# Which of the films with (110) faces has the required ionisation energy?

Worked exercise: from a list of 12 films with (110) faces, identify one with an ionisation energy of 5.9 eV, give or take 0.1 eV. The calculations use r2SCAN+rVV10 in the unnamed plane-wave code and are done one by one. The following table lists the band gap of the candidates, as found in earlier calculations.

| candidate | crystal structure | film | band gap (eV) |
|---|---|---|---|
| YScInN3(110) | I4mm | 9.4 Å | 1.222 |
| AlN(110) | zinc blende | 13.9 Å | 3.182 |
| InAgS2(110) | Pna2_1 | 10.6 Å | 1.133 |
| HgZnTe2(110) | I-42d | 8.9 Å | 1.485 |
| LuVO4(110) | I4_1/amd | 7.5 Å | 3.012 |
| Cs3AlF6(110) | Fm-3m | 13.0 Å | 5.861 |
| MgSiO3(110) | Cmcm | 7.7 Å | 3.417 |
| HfO2(110) | P4_2/mnm | 10.4 Å | 3.238 |
| SrGeF6(110) | Fm-3m | 8.9 Å | 5.522 |
| Cs2PtI2Br4(110) | – | 8 Å, I at the surface | 1.037 |
| YPO4(110) | I4_1/amd | 4.9 Å | 5.029 |
| TiO2(110) | I4_1/amd | 4.0 Å | 2.283 |

Previous results for films with (110) faces suggest that a larger band gap generally accompanies a higher ionisation energy. The choice of candidate is guided by this.

Starting with MgSiO3(110), the calculation gives 6.3 eV. To bring the value down, we move to LuVO4(110), whose band gap of 3.012 eV is smaller. Its result is 7.9 eV. With LuVO4(110) the value has moved the wrong way, which shows that the band gap is not the only factor. We carry on with the search. Since the value is too high, we choose Cs2PtI2Br4(110), with a smaller band gap of 1.037 eV, and obtain 5.9 eV. Cs2PtI2Br4(110) meets the target with 5.9 eV, after three runs.